Finding the share of Sn replaced by C that gives Si3Sn (P-4m2) the wanted lattice parameter c

We need the share of Sn replaced by C that brings the lattice parameter c of Si3Sn (P-4m2) to 5.22 Å, within 0.03 Å. Runs are made with PET-OMAD-S in UPET 0.3.1. The run grid is fixed at 0, 25, 50, 75 and 100 %. Points between these settings cannot be run.

The first run is at 75 %. It gives 5.08 Å. Too low. The direction is not yet known. A probe at 50 % gives 5.21 Å. The result is close enough to 5.22 Å. The search ends here, after two runs.